For W2Mo2TeSe7 (Cm), the aim is a band gap of 1.170 eV, within 0.009 eV, and the biaxial strain in the (100) plane needed for it is sought through calculations with HSE06@PBE in GPAW 26.7.0. Before these calculations, the structures were relaxed with another method, r2SCAN+rVV10. Runs could be performed at -0.75, 0, +0.75 and +1.5 % and at no other settings.

The first run, at −0.75 %, gives 1.350 eV.

With the first run placed at the extreme end of the range and its result too high, the search could only move in one direction. +0.75 % was therefore tried next, giving 1.300 eV.

Although the last step moved in the right direction, it fell short, and a run further on at +1.5 % gives 1.170 eV.

That result is within the tolerance, and no further runs were needed.